## Finding the biaxial strain in the (100) plane at which Ti5Te2Se2 (C2/m) reaches a chosen volume per atom

This section shows how the biaxial strain in the (100) plane needed for a volume per atom of 18.046 Å³ in Ti5Te2Se2 (C2/m) can be found by calculation. We accept a deviation of 0.040 Å³ and use PET-OMAD-S in UPET. The available settings are limited to -3.6, -2.4, -1.2 and 0 %, and the answer must be sought among these.

At 0 %, the calculated value is 18.923 Å³.

The current value is too high. From physics we expect the following: stretching a crystal usually gives it more volume. Following this, we continue with -1.2 % and obtain 18.643 Å³.

A straight line through the last two results reaches the target at about -3.8 %. The nearest available setting is -3.6 %, which gives 18.063 Å³.

This is within the tolerance of the target, so the search ends here after three runs.

All of the calculations described above are gathered below, listed in the order in which they were made.

| strain (%) | volume per atom (Å³) |
|---|---|
| 0 | 18.923 |
| -1.2 | 18.643 |
| -3.6 | 18.063 |